The goal is the strain along [100] under uniaxial stress that brings the volume per atom of HfTiSi2S8 (I-4m2) to 20.05 Å³, within 0.01 Å³. We calculate with PET-MAD-S 1.6 in UPET 0.3.1. The data set contains runs at -2.25, -1.5, -0.75 and 0 % only.

A first run at −1.5 % returns 20.14 Å³. So far the result is too high. Because stretching a crystal usually gives it more volume, the next run uses −2.25 % and obtains 20.05 Å³. The result is close enough to the target, and no further run is needed.